The question addressed here is at which pressure the volume per atom of ScAl2 (cubic Laves) reaches 17.2 Å³, within 0.1 Å³. It is answered by PET-OMat-S calculations in UPET 0.3.1. The set of settings at which runs are possible is limited to 0, 3, 6 and 9 GPa.

Starting at 0 GPa, the calculation returns 18.2 Å³. The current value is too high. It is known that pressure lowers the volume per atom. The search therefore moves to 3 GPa, which yields 17.6 Å³. A straight line through the last two runs reaches the target at about 5.0 GPa. The nearest available setting, 6 GPa, gives 17.1 Å³. This value meets the target of 17.2 Å³ within the tolerance, and no further run is needed.